Among 14 crystals of three elements, the search looks for a minimum direct gap of 4.4 eV, allowing 0.2 eV. Each candidate is calculated separately with HISS in the unnamed code.

Earlier calculations give the volume per atom of each candidate:

| candidate | volume per atom (Å³) |
|---|---|
| InCuTe2 (I-42d) | 30.18 |
| YGaO3 (R-3c) | 10.78 |
| HfCdN2 (P3m1) | 13.46 |
| Y2C3N6 (C2/m) | 12.61 |
| LaCuO2 (P6_3/mmc) | 18.02 |
| Ru2SiGe (P2_1) | 13.24 |
| AlCuS2 (I-42d) | 18.53 |
| CaCuAs (P6_3/mmc) | 20.04 |
| ZnCd3S4 (P3m1) | 23.67 |
| Cd2SiO4 (I4/mmm) | 10.24 |
| GaIn3N4 (P-43m) | 14.04 |
| Sn2Pb3Se5 (R-3m) | 28.31 |
| AgInTe2 (I-42d) | 33.74 |
| Zn2HgSe3 (I2_12_12_1) | 22.14 |

The search is guided by earlier results for crystals of three elements, in which a larger volume per atom mostly came with a smaller minimum direct gap.

The calculation for YGaO3 comes first and yields 7.3 eV. This is too high, so the next candidate has a larger volume per atom: Zn2HgSe3, with 22.14 Å³. It gives 1.3 eV. Linear estimate from the last two results: a volume per atom of about 16.27 Å³. The closest remaining candidate is LaCuO2, at 18.02 Å³. Result: 4.5 eV. With this result inside the tolerance, the crystal is identified and the search is complete after three runs.